At what pressure does the lattice parameter b of BaCa2Ti3O9 (Cmmm) reach 16.55 Å, to within 0.01 Å? This question is addressed here by calculations with PBE in Quantum ESPRESSO. The set of settings at which calculations were possible is limited to 0, 1.5, 3, 4.5 and 6 GPa.

Calculated at 0 GPa, the value is 16.64 Å.

The search has so far produced a value that is too high. As pressure usually shortens the lattice parameters, the next run is made at 3 GPa, which returns 16.55 Å.

This value meets the target of 16.55 Å within the tolerance, so no further runs are required.